At which pressure does the density of LaYGa2O6 (P4/mmm) come to 7.35 g/cm³, within 0.02 g/cm³? I tried to answer this with LDA calculations in CP2K. I could only run the calculations at 0, 3, 6 and 12 GPa, so the answer has to come from those settings.

I began with 0 GPa, which gives 6.97 g/cm³. So far the value was too low. It is well established that pressure raises the density, so the next setting to try was 6 GPa, and it gave 7.16 g/cm³. The linear estimate from the last two runs is about 12.0 GPa. The nearest setting I can use is 12 GPa, which gives 7.34 g/cm³. This falls within the tolerance, and I stopped there.